Selecting from crystals with the zinc-blende structure by density

This section searches 15 crystals with the zinc-blende structure for a density of 5.300 g/cm³, within 0.100 g/cm³. Each candidate is calculated in turn with SevenNet-0+D3(BJ) in SevenNet 0.13.0.

The following table gives the mean atomic mass of each candidate, known beforehand.

| candidate | mean atomic mass (u) |
|---|---|
| CdSe | 95.7 |
| InSb | 118.3 |
| BP | 20.9 |
| HgSe | 139.8 |
| SiC | 20.0 |
| ZnSe | 72.2 |
| ZnO | 40.7 |
| LiI | 66.9 |
| CdO | 64.2 |
| BeS | 20.5 |
| BeO | 12.5 |
| MgSe | 51.6 |
| CdS | 72.2 |
| CuBr | 71.7 |
| AlAs | 51.0 |

The choice of candidates is guided by earlier results. For crystals with the zinc-blende structure, those with a higher mean atomic mass mostly have a higher density.

The search starts with BeS. The result is 2.434 g/cm³.

The value is below the target. The next candidate should have a higher mean atomic mass. ZnSe has 72.2 u, and it gives 5.271 g/cm³.

The result matches the target of 5.300 g/cm³ within the tolerance. The search ends with this crystal.